The task is to find, among 9 crystals of three elements, a crystal whose minimum direct gap is 0.87 eV, allowing a deviation of 0.20 eV. We calculate the candidates one after another with HSE12s in VASP. The table below lists the mean nearest-neighbour distance of each candidate, as known from earlier calculations.

```json
[
  {"candidate": "PbZrO3", "structure": "R3m", "mean nearest-neighbour distance (Å)": 2.098},
  {"candidate": "GaInAs2", "structure": "P3m1", "mean nearest-neighbour distance (Å)": 2.504},
  {"candidate": "ZnSnAs2", "structure": "I-42d", "mean nearest-neighbour distance (Å)": 2.515},
  {"candidate": "ScCuS2", "structure": "I-42d", "mean nearest-neighbour distance (Å)": 2.388},
  {"candidate": "HfPbO3", "structure": "R3m", "mean nearest-neighbour distance (Å)": 2.095},
  {"candidate": "CsNO3", "structure": "R3m", "mean nearest-neighbour distance (Å)": 1.623},
  {"candidate": "HfIrAs", "structure": "half-Heusler", "mean nearest-neighbour distance (Å)": 2.616},
  {"candidate": "TiIrAs", "structure": "half-Heusler", "mean nearest-neighbour distance (Å)": 2.535},
  {"candidate": "HfPdSn", "structure": "half-Heusler", "mean nearest-neighbour distance (Å)": 2.724}
]
```

To choose among the candidates, we can draw on earlier results for crystals of three elements. In these, crystals with a larger mean nearest-neighbour distance mostly have a smaller minimum direct gap.

To begin with, we calculate CsNO3 and find a minimum direct gap of 5.78 eV.

Since the value is too high, the next candidate should have a larger mean nearest-neighbour distance. We take ZnSnAs2 (2.515 Å) and find 0.85 eV.

This crystal therefore meets the target of 0.87 eV, and the search is complete. It took two runs.